At which share of In replaced by Al does the band gap of GaIn2As3 (Imm2) reach 1.36 eV, within 0.07 eV? Calculations with PBEsol in the unnamed code answer this. The runs are limited to 0, 25, 50, 75 and 100 %.

First run: at 50 %, the value is 0.58 eV.

The value is too low. With one point the direction is unclear. At 25 %, the second run gives 0.16 eV.

A straight line through the two latest points suggests 96 %. Running at 100 %, as close as the settings allow, gives 1.34 eV.

This is close enough to the target of 1.36 eV. The search is complete.